For ScAs (rock salt), we search for the share of Sc replaced by La that gives a maximum zone-centre vibration frequency of 150.5 cm⁻¹ within 5.0 cm⁻¹, calculating each setting with PBEsol in VASP. Keep in mind that calculations are available only at 0, 25, 50, 75 and 100 %, so the answer has to be one of these settings.

The calculation at 0 % comes out at 252.9 cm⁻¹. Result of the first run, at an extreme setting: too high. Settings on one side are therefore excluded, and 25 % is run next. It gives 249.3 cm⁻¹. We moved in the right direction but fell short, so the next run is at 75 %, further on. It gives 181.0 cm⁻¹. Fitting a straight line to the last two results suggests 97 %. Rounding to the nearest available setting, we run 100 % and get 153.5 cm⁻¹. This is within the tolerance, so the search stops here.